Adjusting the biaxial strain in the plane normal to [001] to reach a set pressure in ZnS (wurtzite)

At which biaxial strain in the plane normal to [001] does the pressure of ZnS (wurtzite) come to 0.59 GPa, within 0.10 GPa? This was determined from PBE calculations performed in the unnamed code. Runs are available at -3, -1.8, -1.2 and −0.6 % and at no other settings.

The first run was performed at −1.8 % and gave 1.83 GPa. The next setting, −1.2 %, was selected on physical grounds: the value so far was too high, and stretching a crystal lowers the pressure in it. This run gave 1.20 GPa. The last two results, joined by a straight line, point to about −0.62 %. A calculation at the nearest available setting, −0.6 %, gave 0.58 GPa. The target is satisfied at −0.6 %, where the value is 0.58 GPa. This required three runs.